The minimum direct gap of 11 crystals that contain gallium is to be calculated with PBE in PySCF, one candidate at a time, until one meets 1.2 eV within 0.1 eV. The calculations start from structures that had already been relaxed with PBEsol.

The mean atomic mass is already known for every candidate and is listed in the table below.

| candidate | structure | mean atomic mass (u) |
|---|---|---|
| AlGa5P6 | P3m1 | 46.8 |
| Ga2CuAgSe4 | I-4 | 78.3 |
| YGaCu2O4 | P-3m1 | 43.7 |
| GaInN2 | P-4m2 | 53.1 |
| YGaN2 | P-4m2 | 46.7 |
| AlGa3In2P6 | P3m1 | 54.3 |
| Al2GaP3 | P3m1 | 36.1 |
| AlGa3In2N6 | P3m1 | 45.8 |
| GaInP2 | P-4m2 | 61.6 |
| ScGaCu2O4 | P-3m1 | 38.2 |
| AlGa2InP4 | P-4m2 | 50.6 |

Earlier results for crystals that contain gallium show that those with a higher mean atomic mass mostly have a smaller minimum direct gap, and this guided the choice of candidates.

The first candidate is AlGa3In2N6, whose minimum direct gap comes out as 0.5 eV. To raise the result, we choose a crystal with a lower mean atomic mass, Al2GaP3 at 36.1 u, which gives 2.1 eV. Following a linear estimate of about 41.6 u for the mean atomic mass, we choose YGaCu2O4, the closest remaining candidate at 43.7 u, and obtain 1.1 eV. This is the crystal that was sought, and the search ends here.